The question was which of 12 crystals that contain silver reaches a formation energy of −0.8127 eV/atom within 0.0400 eV/atom, and we answered it by calculating one candidate at a time with SevenNet-l3i5 in SevenNet 0.13.0. We already had the mean atomic mass of each candidate, listed here.

\begin{tabular}{lrr}
\hline
candidate & structure & mean atomic mass (u) \\
\hline
NaAgO & I4/mmm & 49.0 \\
CaAgAs & P6\_3/mmc & 74.3 \\
Y6ZnAg & P-6m2 & 88.3 \\
CuAg2Bi & Pmm2 & 122.1 \\
Ag4Sb4Se7S & R3m & 94.0 \\
K4NbVAg2S8 & F222 & 48.3 \\
MnAg2N2 & P-3m1 & 59.7 \\
AgW2 & CdI2 type & 158.5 \\
GaAg6Sb & Pmm2 & 104.8 \\
Ag2PdSn & Heusler & 110.2 \\
Al3Co2Ag2 & Cm & 59.2 \\
Zr4Ti4CdAg3 & I4mm & 82.7 \\
\hline
\end{tabular}

For crystals that contain silver, earlier results show a higher formation energy mostly where the mean atomic mass is higher, so this trend guides the search.

For K4NbVAg2S8, the first candidate, the formation energy is −0.9954 eV/atom.

The result is under the target, so the next choice was MnAg2N2, with its higher mean atomic mass of 59.7 u. It gives 0.3008 eV/atom.

The last two results, taken on a straight line, call for a mean atomic mass near 49.9 u, and the best match remaining, NaAgO with 49.0 u, gives −0.8226 eV/atom.

With this the target of −0.8127 eV/atom is met within the tolerance, and this crystal is the answer.